Setting biaxial strain in the (010) plane to obtain a target minimum direct gap for Sc2AlIn3N6 (P1)

Runs with PBE in VASP were made to find the biaxial strain in the (010) plane at which Sc2AlIn3N6 (P1) had a minimum direct gap of 1.696 eV, within 0.002 eV. The workflow allowed runs at -1.5, -0.75, 0, +0.75 and +1.5 % and at no other settings.

A first calculation was made at 0 %. The result was 1.674 eV. The value was below the target. Since one run gave no direction, a second run followed at +1.5 %, giving 1.602 eV. A linear estimate from the last two runs put the target at about -0.46 %, so the next run was made at the nearest available setting, -0.75 %. It gave 1.693 eV. The change was in the right direction but too small. A run further on, at -1.5 %, gave 1.702 eV. The target of 1.696 eV fell between the results of -1.5 % and -0.75 %, two neighbouring settings, and neither result was within the tolerance. The search therefore ended without a match. Of the two, -0.75 % came closest, with 1.693 eV. Interpolating linearly between the two results gave an estimate of about -1.00 % for the target.

For reference, the runs described above are listed below in the order in which they were made.

| strain (%) | minimum direct gap (eV) |
|---|---|
| 0 | 1.674 |
| 1.5 | 1.602 |
| -0.75 | 1.693 |
| -1.5 | 1.702 |